The search looked for an ionisation energy of 4.65 eV, within 0.06 eV, among 9 films that contain magnesium. Each candidate was calculated in turn in CP2K 2026.2 at the LDA level. Structural relaxation had been done beforehand with PBE.

Earlier calculations had given the band gap for each candidate, listed in the table below.

| candidate | crystal structure | film | band gap (eV) |
|---|---|---|---|
| MgTiO3(001) | C2/m | 17.8 Å | 2.05 |
| MgZnSe2(11-20) | R3m | 8.3 Å | 2.05 |
| Mg5ZnO6(100) | C2/m | 12.8 Å | 2.98 |
| Mg2ZnO3(001) | Immm | 13.6 Å | 1.23 |
| MgZnO2(11-20) | R-3m | 4.6 Å | 0.00 |
| MgGeN2(010) | Pna2_1 | 16.6 Å | 2.08 |
| Mg2SiSnN4(100) | I-4 | 4.7 Å | 0.60 |
| Mg2Zn3SnSe3S3(10-10) | P31m | 18.1 Å | 1.18 |
| MgZnSeS(11-20) | P3m1 | 12.1 Å | 2.11 |

In earlier results for films that contain magnesium, those with a larger band gap tended to have a higher ionisation energy. Candidates were chosen with this in mind. For the first candidate, Mg2Zn3SnSe3S3(10-10), the result was 4.91 eV. Since the value exceeded the target, the next candidate was Mg2SiSnN4(100), with a smaller band gap of 0.60 eV. Its result was 4.75 eV. A straight line through the last two results put the target at a band gap of about 0.24 eV. Of the remaining candidates, MgZnO2(11-20) came nearest, at 0.00 eV, and it gave 4.66 eV. This was the crystal sought, and the search ended after three runs.